Share of Ni replaced by Rh required for a given volume per atom in AlNi (CsCl type)

Calculations (PET-OMAD-S, UPET 0.3.1) are used to find at which share of Ni replaced by Rh the volume per atom of AlNi (CsCl type) equals 11.7 Å³, to within 0.1 Å³. No settings other than 0, 25, 50, 75 and 100 % can be run.

Starting at 50 %, a value of 12.5 Å³ is found. Result too high. A second setting, 75 %, is tested to fix the direction. It gives 12.8 Å³. Since the last step was in the wrong direction, the next run is at 25 %: 12.2 Å³. The last step went the right way but not far enough, so 0 % is tried next. It gives 11.7 Å³. This falls within the tolerance, so no further settings were tried.